We search for the pressure that brings the transverse speed of sound of ScAs (rock salt) to 3.369 km/s ± 0.009 km/s. All runs use PET-OMAD-S in UPET. Calculations can be done at 0, 5, 10 and 15 GPa only.

The first run, at 5 GPa, gives 3.240 km/s. The result falls short of the target. With one point the direction is unknown, so we try 10 GPa, which gives 3.322 km/s.

From a straight line through the last two points, the target lies at about 12.9 GPa. The run at 15 GPa gives 3.375 km/s. The result meets the target of 3.369 km/s within the tolerance. The search ends after three runs.

All runs described above are listed here in order.

\begin{tabular}{lr}
\hline
pressure (GPa) & transverse speed of sound (km/s) \\
\hline
5 & 3.240 \\
10 & 3.322 \\
15 & 3.375 \\
\hline
\end{tabular}